## The formation energy across crystals that contain magnesium: finding a match to a target

Using PBEsol in the unnamed code, we calculate the formation energy of 11 crystals that contain magnesium one at a time until one comes to -0.56 eV/atom, within 0.10 eV/atom.

Earlier calculations give the following values of mean nearest-neighbour distance for the candidates.

```
candidate,structure,mean nearest-neighbour distance (Å)
MgSiO3,Cmcm,1.8486
MgZn7Si4,P-43m,2.5243
Mg2SnS3,Immm,2.6138
Mg4SiGeO8,I-4,1.7805
MgZn3Te2Se2,C2,2.5109
Mg2Ni4RhRuC2,I4/mmm,2.0735
MgWN2,P6_3/mmc,2.1240
Mg2Cd2HgSe5,C2,2.5902
MgMnW2O8,P-1,1.8813
MgPb2Te2Se,I4/mmm,2.8721
MgNiCu,P3m1,2.5393
```

In earlier results for crystals that contain magnesium, candidates with a larger mean nearest-neighbour distance have mostly had a higher formation energy, which points the search in a useful direction.

For the first candidate, MgSiO3, the calculation gives -2.70 eV/atom. The result lies below the target. We therefore move to Mg2SnS3, with a larger mean nearest-neighbour distance of 2.6138 Å, and obtain -1.08 eV/atom. A linear estimate based on the last two results suggests a mean nearest-neighbour distance of about 2.8594 Å. We therefore calculate MgPb2Te2Se, whose mean nearest-neighbour distance of 2.8721 Å is the nearest remaining, and find -0.54 eV/atom. So this crystal is the answer, matching -0.56 eV/atom closely enough.